Task: find the thickness of a film with (11-20) faces at which the surface energy of Sb (R-3m) reaches 0.56 J/m², within 0.01 J/m². Calculations with PET-MAD-S 1.6 in UPET answer this. Runs are possible only at 4.4, 8.8, 13.1 and 17.5 Å.

The first run, at 13.1 Å, gives 0.50 J/m². That is too low. One run cannot show which way to go, so a second one follows at 8.8 Å. It gives 0.42 J/m². That moved away from the target. On the other side, at 17.5 Å, the value is 0.56 J/m². Close enough to 0.56 J/m². The search stops after three runs.